# Finding the share of Ta replaced by Mo that gives TaSiGe (I4mm) a chosen lattice parameter a

The aim here is to find the share of Ta replaced by Mo that gives TaSiGe (I4mm) a lattice parameter a of 3.336 Å, within 0.007 Å. All runs use MACE-MPA-0, in MACE. The calculations cover only the settings 0, 25, 50, 75 and 100 %.

A first run is made at 50 %. The result is 3.296 Å. This is too low. One run does not show which way to go. So a second run is made at 25 %. It gives 3.322 Å. A straight line through the last two points crosses the target at about 12 %. The run at 0 %, the nearest setting, gives 3.355 Å. Between 0 % and 25 % there is no further setting. The target of 3.336 Å falls between their results, but neither lies within the tolerance. So the search stops here. The closer one is 25 %, giving 3.322 Å. A linear estimate places the target at about 14 %.